Calculations with LDA in CP2K are used to determine the biaxial strain in the (0001) plane at which the band gap of SiC (R3m) equals 1.826 eV, within 0.010 eV. Prior to these calculations, the structures were relaxed with PBE. Calculations are available only at the following settings: 0, +1.2, +2.4 and +3.6 %.

A first calculation at 0 % gives 1.889 eV. The first run used the extreme setting at one end of the available range, and its value was already too high. Only settings on one side of it could therefore bring the value down, and the next run used +2.4 %, which gave 1.729 eV. Linear estimation from the last two runs places the target near +0.9 %. The closest available setting, +1.2 %, gives 1.822 eV. This is within the tolerance, and the search was stopped after three runs.